This entry records a search among 9 point defects in crystals that contain germanium for one with a substitution energy of 0.31 eV, within 0.07 eV. Candidates are calculated one after another with PBE, using Quantum ESPRESSO.

The change in volume per atom of each candidate, known from earlier calculations, is listed below.

```
candidate   crystal structure                      defect  change in volume (%)
W2MoSi4Ge2                 Cm  Sb-doped, cell of 27 atoms                 2.103
SrPd2Ge2               I4/mmm   Y-doped, cell of 25 atoms                -2.029
ZnGeN2                    R3m   S-doped, cell of 28 atoms                 5.895
Nb3Ge                   Pm-3n  Al-doped, cell of 32 atoms                 0.223
Si5GeN8                   I-4  Ga-doped, cell of 28 atoms                 2.251
HfGeO4                   Cmmm  Si-doped, cell of 24 atoms                -2.060
Si6Ge5C                  P3m1  As-doped, cell of 36 atoms                 0.049
Hf2NiPtGe2              P-4m2  Cu-doped, cell of 24 atoms                 0.469
LaAl2Ge2                P-3m1  Si-doped, cell of 30 atoms                -0.446
```

Among point defects in crystals that contain germanium, a larger change in volume per atom has mostly gone with a higher substitution energy in earlier results. The search uses this to pick the next candidate.

Sb-doped W2MoSi4Ge2 is tried first and gives 1.61 eV.

This is too high, so a crystal with a smaller change in volume per atom is tried next: Al-doped Nb3Ge, whose change in volume per atom is 0.223 %. It gives 0.39 eV.

A straight line through the last two results puts the target at a change in volume per atom of about 0.100 %. Of the candidates left, As-doped Si6Ge5C comes nearest (0.049 %), and it gives 0.30 eV.

This is the crystal being sought, so the search ends here.